In this exercise, the biaxial strain in the (010) plane is varied until the density of Ge3Pb5O8 (Cm) lies within 0.030 g/cm³ of 8.418 g/cm³. The density is calculated with rev-vdW-DF2 in VASP. You may choose from -3, -2, -1 and 0 %, and no other settings are possible.

The first run, at 0 %, gives 8.085 g/cm³. So far the result is too low, and it is known that stretching a crystal usually lowers its density. The search therefore continues with −1 % and obtains 8.216 g/cm³. Next, a linear estimate from the last two runs gives about −2.5 %, so the run is made at −3 %. It gives 8.498 g/cm³. Taking a straight line through the last two points, the target falls at about −2.4 %. Running at the nearest setting, −2 %, gives 8.356 g/cm³. Since 8.418 g/cm³ lies between the results for the adjacent settings −3 % and −2 %, and neither is within the tolerance, no available setting fits. The best we can report is −2 %, giving 8.356 g/cm³. Linear interpolation between the two suggests about −2.4 %.